The aim here is to find the biaxial strain in the (001) plane at which La2LuYO6 (P2_1/c) attains a band gap of 4.35 eV, to within 0.02 eV. The band gap is computed with PBE in Quantum ESPRESSO. It should be kept in mind that the calculations were restricted to 0, +1, +2 and +3 %.

Starting at 0 %, the result is 4.45 eV.

Starting from an end setting, the search obtained a value above the target, so only settings on the opposite side remain under consideration. Of these, +2 % is taken next and gives 4.30 eV.

Fitting a straight line to the last two results gives an estimate of about +1.3 %. The nearest available choice is +1 %, where the calculation returns 4.38 eV.

The settings +1 % and +2 % are neighbours in the available range, and the target of 4.35 eV lies between their results, yet neither result falls within the tolerance. The closest is +1 %, with 4.38 eV. A straight line between the two results would reach the target at about +1.4 %.